The strain normal to the plane of Si8GeC7 (Pm) depends on the biaxial strain in the (001) plane. Target: −0.150 %, tolerance 0.030 %. Each run is a PBE calculation in GPAW 26.7.0. We can run at -1, -0.5, +0.5 and +1 % and at no other setting.

Start at +1 %. Result: −0.291 %. The last result was too low. The next step follows because a crystal that is stretched in a plane usually gets thinner across it. It is −0.5 %, which gives 0.148 %. The last two points, joined by a straight line, hit the target near +0.52 %. Next run: +0.5 %. Result: −0.149 %. The target was −0.150 %. This result is within the tolerance, so the search stops.